Goal: among 12 crystals that contain scandium, find one with an effective hole mass of 5.63 mₑ, within 0.20 mₑ. Effective hole mass is calculated one candidate at a time with PBEsol in VASP.

Earlier calculations supply minimum direct gap for all candidates, listed below.

```
candidate	minimum direct gap (eV)
YScAl2O6 (R32)	4.1
LaYSc2O6 (R32)	3.9
Sc2Al3InN6 (Amm2)	1.6
LiScO2 (P4_12_12)	4.3
Sc2ZnSiO6 (P-6m2)	0.6
LaScCdO4 (I4mm)	1.7
ScAl2B5P8 (Cm)	0.3
Ba4Y2ScGaSe10 (Cm)	1.0
Sc2Al3Ga2N7 (Cm)	2.4
BaSc2Si2O8 (P-3)	4.7
ScGaP2 (P3m1)	1.4
MgSc2O4 (R3m)	3.3
```

Among crystals that contain scandium, earlier results link a larger minimum direct gap to a larger effective hole mass in most cases. The search uses this to pick the next candidate. Starting with LaYSc2O6, the effective hole mass comes out as 0.79 mₑ. The result is below target, so BaSc2Si2O8, with a larger minimum direct gap of 4.7 eV, is next. It gives 5.71 mₑ. That matches the target of 5.63 mₑ, so this crystal is the answer. Search closed after two runs.